The question is which of 15 crystals of two elements reaches an effective hole mass of 2.19 mₑ, within 0.10 mₑ. We answer it by calculating one candidate after the other with WC in Quantum ESPRESSO 7.5. For each candidate, the table lists the minimum direct gap from earlier calculations.

| candidate | minimum direct gap (eV) |
|---|---|
| KCl (rock salt) | 5.1 |
| ZnSe (zinc blende) | 1.2 |
| ZrO2 (P4_2/mnm) | 3.6 |
| MgSe (zinc blende) | 2.5 |
| Ba2S3 (I4_1md) | 1.4 |
| NaN3 (R-3m) | 4.4 |
| KBr (rock salt) | 4.4 |
| SrF2 (fluorite) | 7.1 |
| B6P (R-3m) | 2.4 |
| SiO2 (Ama2) | 5.8 |
| CdTe (zinc blende) | 0.6 |
| CdSe (zinc blende) | 0.4 |
| CdF2 (fluorite) | 3.3 |
| SrTe (rock salt) | 2.3 |
| KI (rock salt) | 3.9 |

We let earlier results for crystals of two elements guide the choice. In those, a larger minimum direct gap mostly came with a larger effective hole mass.

1. Our first candidate, ZnSe, has an effective hole mass of 0.21 mₑ.
2. Since we are below the target, we choose a crystal with a larger minimum direct gap. NaN3, at 4.4 eV, gives 2.28 mₑ.

This crystal meets the requirement, which completes the search.